The task is to find which of 9 sheets that contain selenium has an energy above the bulk of 0.29 J/m², to within 0.01 J/m². We work through the candidates one by one. The calculations use LDA in GPAW.

The following table gives the layer spacing of every candidate, taken from earlier calculations.

| candidate | form | layer spacing (Å) |
|---|---|---|
| HfSe2 | 5 layers | 5.99 |
| Al2SeS | 3 layers | 7.96 |
| MoTeSe | 3 layers | 6.63 |
| TiSe2 | 2 layers | 5.86 |
| Ga2TeSe | 3 layers | 7.99 |
| Bi2TeSe2 | 2 layers | 9.49 |
| ZrSe2 | 4 layers | 5.95 |
| PtSe2 | 2 layers | 4.84 |
| Ga2SeS | 4 layers | 7.86 |

For sheets that contain selenium, earlier results show that the layer spacing and the energy above the bulk mostly move in opposite ways. So a larger layer spacing points to a lower energy above the bulk. I chose candidates with this in mind.

Our first candidate is Al2SeS, with a calculated energy above the bulk of 0.13 J/m². The value is too low, so the next crystal needs a smaller layer spacing. We try TiSe2 (5.86 Å) and get 0.33 J/m². Fitting a straight line to the last two results, we expect the target at a layer spacing of about 6.28 Å. The best match left is HfSe2, with 5.99 Å. This gives 0.27 J/m². The result is below the target. The next candidate should have a smaller layer spacing. We choose ZrSe2, at 5.95 Å. It gives 0.29 J/m². The value is close enough to 0.29 J/m². This crystal is the answer.